# The pressure required for a set lattice parameter b in Ge3SnTe4 (Pmmm)

Which pressure gives Ge3SnTe4 (Pmmm) a lattice parameter b of 5.9993 Å, to within 0.0040 Å? Calculations with PBEsol in VASP are used to find out. Consider only 0, 0.5, 1 and 2 GPa, since runs at any other setting are not possible here.

We begin at 0 GPa and obtain 6.0187 Å. The value so far is too high. Since pressure usually shortens the lattice parameters, the next setting is 1 GPa. It gives 5.9830 Å. A linear estimate based on the last two runs gives about 0.54 GPa. At 0.5 GPa, the nearest available setting, the result is 6.0009 Å. This meets the target of 5.9993 Å within the tolerance. The search ends after three runs.